I want the strain along [0001] under uniaxial stress at which GaAlAs2 (R3m) has a mean nearest-neighbour distance of 2.439 Å, to within 0.001 Å. The runs are PBEsol calculations in VASP. My calculations are restricted to -1.5, -0.75, 0, +0.75 and +1.5 %, so the answer has to come from those runs.

Run 1, at +1.5 %, gives 2.459 Å. The last result is too high, and stretching a crystal usually moves its atoms apart. I therefore chose +0.75 % as the next setting. Result: 2.457 Å.

That moved the right way but not far enough, so I go further, to -0.75 %. It gives 2.448 Å. From a straight line through the last two runs the target should lie at about -2.25 %. At -1.5 %, the closest I can use, I get 2.439 Å. This is close enough to 2.439 Å, and the search ends.